### Finding the strain along [001] under uniaxial stress that gives MgCu4Sn (F-43m) a chosen mean nearest-neighbour distance

We want the mean nearest-neighbour distance of MgCu4Sn (F-43m) to come to 2.5814 Å, give or take 0.0010 Å, by changing the strain along [001] under uniaxial stress. Each run is a calculation with PBEsol in VASP. Only the following settings are available for runs: -2.25, -1.5, -0.75 and 0 %.

At 0 %, the starting point, the result is 2.5998 Å. Because stretching a crystal usually moves its atoms apart, a result that is too high points toward −0.75 %. Running at −0.75 %, we obtain 2.5907 Å.

If the value changes linearly, the target lies at about −1.52 %. So we take −1.5 %, the nearest setting, and find 2.5816 Å. That is within the tolerance, and the search is complete.